### Finding the biaxial strain in the (0001) plane that sets the band gap of AlInAsP (P3m1)

Which biaxial strain in the (0001) plane gives AlInAsP (P3m1) a band gap of 1.055 eV, within 0.020 eV? Runs with PBEsol in VASP are used to find it. Runs are available only at -1.2, 0, +1.2 and +2.4 %.

At 0 %, the first run gives 1.166 eV. The value exceeds the target. With only one run the direction is unclear. At -1.2 %, the second run gives 1.194 eV. The result moved away from the target. A run on the other side, at +1.2 %, gives 1.098 eV. From a straight line through the last two runs, the target lies at about +2.3 %. At +2.4 %, the nearest setting, the result is 0.997 eV. No available setting reaches 1.055 eV within the tolerance. The bracketing neighbours are +1.2 % and +2.4 %. The closest result is 1.098 eV, from +1.2 %. A straight line through both results crosses the target at roughly +1.7 %.